A target formation energy among crystals that contain zinc

We search among 12 crystals that contain zinc for one with a formation energy of -1.1583 eV/atom within 0.0400 eV/atom, computing one candidate at a time with r2SCAN in GPAW 26.7.0. The candidates and their known mean atomic mass are:

```
candidate           mean atomic mass (u)
Zn3Cd2HgS6 (P1)                    67.83
Zn2TeSe (R-3m)                     84.33
ZnIn2Te3Se (Cm)                   108.11
Zn2SeS (P3m1)                      60.45
Mg2ZnSe2S (Cmc2_1)                 50.67
Zn2SeS (R3m)                       60.45
ZnHg3Te4 (P-43m)                  147.19
HfZnAl2N4 (Pm)                     44.23
Mg2ZnCd5O8 (Pm)                    50.25
Mg3Zn2Cd3S8 (Pm)                   49.84
Zn2Hg3Te5 (Imm2)                  137.05
ZnAg6Sn (Pmm2)                    103.91
```

For crystals that contain zinc, earlier results link a higher mean atomic mass with a higher formation energy in most cases. The next choice relies on this.

The first candidate is ZnHg3Te4, and its formation energy comes out as -0.3064 eV/atom. The result lies above the target. We move to a lower mean atomic mass and choose Zn2TeSe (84.33 u), which yields -0.3544 eV/atom. Since the result is too high, we go to a lower mean atomic mass: Mg3Zn2Cd3S8, at 49.84 u, gives -1.1722 eV/atom. This crystal matches the target of -1.1583 eV/atom, and the search stops after three runs.